### Finding the pressure that gives LaYCuS4 (I4mm) a chosen mean nearest-neighbour distance

We look for the pressure at which the mean nearest-neighbour distance of LaYCuS4 (I4mm) reaches 2.4037 Å within 0.0050 Å, and answer this with PBEsol calculations in VASP 6.6.1. The available settings are 0, 5, 10, 15 and 20 GPa, and no others.

The search begins at 0 GPa, where the result is 2.4829 Å.

The current result is too high. It is known that pressure usually brings the atoms closer together. The search accordingly steps to 5 GPa, where the value becomes 2.4517 Å.

A linear estimate from the last two runs places the target near 12.7 GPa. We run at 15 GPa, the closest setting available, and obtain 2.4033 Å.

The value falls within the tolerance, and the search concludes here.